Crystals that contain scandium: looking for a suitable formation energy

Among 12 crystals that contain scandium, the aim was to find one whose formation energy is -3.365 eV/atom, give or take 0.100 eV/atom. Each candidate was calculated in turn with PBEsol, using VASP. The candidates' mean nearest-neighbour distances, from calculations done earlier, are set out in this table:

```
candidate   structure  mean nearest-neighbour distance (Å)
ScWO4            Cmmm                                1.973
ScCdCuO3         P3m1                                2.161
BaSrScSbO6         R3                                2.142
Sc2TaNbO8        Immm                                1.992
Y2ScInN4          R3m                                2.334
Sc2AgSnN4       P-6m2                                2.129
ScAgO2           R-3m                                2.064
Sc2Ga        P6_3/mmc                                2.838
ScNb3            P2/m                                2.811
ScAlO3             R3                                1.931
Sc2InN3        P2_1/m                                2.226
La2ScIn9        P-3m1                                3.197
```

Among crystals that contain scandium, a larger mean nearest-neighbour distance usually goes with a higher formation energy, at least in earlier results. That steered which candidates I picked. The search began with ScAgO2, giving -2.348 eV/atom. Too high, so I moved to a crystal with a smaller mean nearest-neighbour distance, namely ScAlO3 (1.931 Å), which gave -3.324 eV/atom. So this is the crystal in question, and the search ended after two runs.